With PET-OMat-S in UPET, 13 crystals that contain gallium are calculated one at a time until a Young's modulus within 5.00 GPa of 145.31 GPa is found.

The volume per atom of each candidate is known from earlier calculations and is listed below.

| candidate | structure | volume per atom (Å³) |
|---|---|---|
| AlGaBP3 | P3m1 | 17.729 |
| Al2GaInNi4 | Pmmm | 13.008 |
| MnGa4Ir3 | Im-3m | 13.886 |
| AlGaBiAs | I2_12_12_1 | 28.192 |
| VGaO4 | Cmmm | 10.329 |
| AlGaIn2Sb2As2 | P1 | 29.750 |
| Ga3B2P5 | R3m | 16.996 |
| Al2GaSbP2 | Cm | 23.586 |
| Al3Ga2InSb6 | P3m1 | 31.203 |
| TiGa5Cu2 | I4/mmm | 14.845 |
| AlGa2PN2 | I-4m2 | 13.934 |
| CrGa8W | C2/m | 15.546 |
| K3GaP2 | C2/c | 37.809 |

Among crystals that contain gallium, earlier calculations indicate that a larger volume per atom usually goes with a lower Young's modulus, and the search is guided accordingly.

The first candidate is AlGa2PN2, and its Young's modulus comes out at 177.70 GPa.

Since the value lies above the target, AlGaBP3 is chosen for its larger volume per atom of 17.729 Å³. Its result is 143.36 GPa.

This is the crystal that was sought, and the search ends.